We sought the pressure at which the mean nearest-neighbour distance of SrS (rock salt) reaches 2.93 Å, within 0.01 Å, using r2SCAN calculations in VASP. Within this study, runs can be made at 0, 2, 4, 6 and 8 GPa and at no other setting.

The first run, at 0 GPa, gives 3.02 Å. At this stage the result was too high. It is known that pressure usually brings the atoms closer together, so 2 GPa was chosen next, giving 2.99 Å.

The linear estimate from the last two runs is about 6.0 GPa. Choosing the nearest setting, 6 GPa, gives 2.93 Å. The result agrees with the target of 2.93 Å within the tolerance, so the search stopped here.